**Search for the biaxial strain in the (100) plane that gives TiRu2Mo (P4/mmm) a target in-plane stress**

At which biaxial strain in the (100) plane does TiRu2Mo (P4/mmm) have an in-plane stress of 7.728 GPa? A deviation of up to 0.700 GPa is accepted. The search uses r2SCAN calculations run in VASP. Only the settings -1.6, -0.8, +0.8 and +1.6 % are available for runs.

The first run is made at -1.6 %. It gives -7.676 GPa.

Status: the value is too low. Known relation: more stretching needs more tensile stress. Next setting: -0.8 %. Result: -3.825 GPa.

A linear estimate from the last two runs gives about +1.60 %. The closest setting available is +1.6 %. The run there gives 7.282 GPa.

This lies within the tolerance. The search ends after three runs.